Problem: which of 9 crystals of four elements has an effective hole mass of 0.672 mₑ, within 0.040 mₑ? The effective hole mass is calculated with r2SCAN in the unnamed code, one candidate at a time. Previous calculations provide the minimum direct gap of all candidates. They are collected in the following table.

<table>
<tr><th>candidate</th><th>minimum direct gap (eV)</th></tr>
<tr><td>Sc3AlInN5 (R3m)</td><td>2.055</td></tr>
<tr><td>Ba2Sr2P2O (I4/mmm)</td><td>0.932</td></tr>
<tr><td>LaYTa2O8 (C2)</td><td>4.771</td></tr>
<tr><td>AlGaSbP (P3m1)</td><td>0.693</td></tr>
<tr><td>AgHgAsS3 (Cc)</td><td>1.574</td></tr>
<tr><td>Li2AlGaO4 (C2/m)</td><td>5.986</td></tr>
<tr><td>LaMnSbO (P4/nmm)</td><td>1.054</td></tr>
<tr><td>BeAg2SnS4 (I-4)</td><td>1.411</td></tr>
<tr><td>Al2GaB3As6 (P3m1)</td><td>0.429</td></tr>
</table>

Earlier results for crystals of four elements show that those with a larger minimum direct gap mostly have a larger effective hole mass. This guides the choice of the next candidate.

The search begins with LaYTa2O8, which gives 1.962 mₑ. To lower the result, Al2GaB3As6 is taken next, with a smaller minimum direct gap of 0.429 eV. It gives 0.255 mₑ. The linear estimate from the last two results is a minimum direct gap of about 1.490 eV. The closest remaining candidate is BeAg2SnS4, at 1.411 eV, which gives 0.636 mₑ. This is the crystal that was looked for. The search took three runs.